Target: a work function of 4.278 eV, within 0.020 eV. Candidates: 12 films that contain antimony. Each is calculated in turn with PBEsol in SIESTA. The table lists the mean nearest-neighbour distance of each candidate, taken from earlier calculations.

| candidate | crystal structure | film | mean nearest-neighbour distance (Å) |
|---|---|---|---|
| GeSb2Te2Se2(10-11) | R-3m | 7.1 Å | 2.70 |
| YSb(001) | rock salt | 9.2 Å | 3.01 |
| Ga2SbAs(11-20) | R3m | 6.3 Å | 2.52 |
| CaCo2SbAs(101) | – | 7 Å, Sb at the surface | 2.43 |
| Au3Sn8Sb4(001) | – | 10 Å, Sb at the surface | 2.82 |
| TiCuSb(11-20) | P6_3/mmc | 9.0 Å | 2.66 |
| YAgSb2(100) | P4/nmm | 8.6 Å | 2.91 |
| Ni3Sb4(001) | C2/m | 10.4 Å | 2.56 |
| Ni4Au2SnSb(110) | – | 9 Å, Sb at the surface | 2.59 |
| GaInBiSb(11-20) | R3m | 6.8 Å | 2.76 |
| TiGaSb(100) | Fdd2 | 3.9 Å | 2.62 |
| BaMn2SbP(101) | – | 7 Å, Sb at the surface | 2.49 |

The choice is guided by earlier results for films that contain antimony: where the mean nearest-neighbour distance is larger, the work function is mostly smaller.

Ni3Sb4(001) comes first. Its work function is 4.468 eV.

The last result is too high. A larger mean nearest-neighbour distance points to GeSb2Te2Se2(10-11) (2.70 Å), which gives 4.625 eV.

The result for GeSb2Te2Se2(10-11) moved away from the target, against the rule of thumb. So the mean nearest-neighbour distance is not all that counts. The search continues. Since the value is too high, YAgSb2(100) is tried next for its larger mean nearest-neighbour distance of 2.91 Å. It gives 4.103 eV.

Linear estimate: a mean nearest-neighbour distance of about 2.84 Å. Nearest remaining candidate: Au3Sn8Sb4(001), at 2.82 Å. Result: 4.245 eV.

A linear estimate from the last two results gives a mean nearest-neighbour distance of about 2.80 Å. The closest remaining candidate is GaInBiSb(11-20), with 2.76 Å. It gives 4.279 eV.

A match. Search finished after five runs.